# Adjusting pressure to reach a chosen minimum direct gap in SiO2 (P3_221)

Goal: a minimum direct gap of 6.49 eV (within 0.03 eV) for SiO2 (P3_221), to be reached by adjusting the pressure. All runs used PBE in CP2K. Before these runs, the structures had been relaxed using PBEsol. We could run the calculations at 0, 4, 8 and 16 GPa, and at no other settings.

A first calculation at 0 GPa gave 6.14 eV.

The first run had used a setting at one end of the range, and its result was too low. Only settings on one side were left, so 8 GPa came next. It gave 6.48 eV.

The result lay within the tolerance, so the search stopped there.